Here is the search for a maximum zone-centre phonon frequency without LO shift of 773.90 cm⁻¹, within 20.00 cm⁻¹, among 10 crystals of space group Pm. The maximum zone-centre phonon frequency without LO shift was calculated for one candidate at a time, with PBEsol in the unnamed plane-wave code.

Here are the volumes per atom of the candidates, as known from previous calculations:

```
candidate    volume per atom (Å³)
K2TaNbO6                     12.7
Ga2In2SbAs3                  26.8
HfGeSn2O8                    13.1
Ga6Sb3As2P                   25.1
Al6Sb3As2P                   25.4
HfSi3Ge2N8                   12.0
Ca4ClF7                      15.2
HfTi2MoSi4                   14.8
In6Sb3As2P                   30.8
Si4GeSn2C                    20.8
```

I chose candidates with one trend in mind: in earlier results for crystals of space group Pm, those with a larger volume per atom tend to have a lower maximum zone-centre phonon frequency without LO shift.

For K2TaNbO6, the first candidate, the maximum zone-centre phonon frequency without LO shift came out as 828.09 cm⁻¹. With the result too high, I turned to HfTi2MoSi4, which has a larger volume per atom (14.8 Å³), and obtained 462.42 cm⁻¹. A linear estimate from the last two points suggests a volume per atom of roughly 13.0 Å³. The closest remaining candidate is HfGeSn2O8 at 13.1 Å³, which gave 779.86 cm⁻¹. So this is the crystal in question, and the search ended after three runs.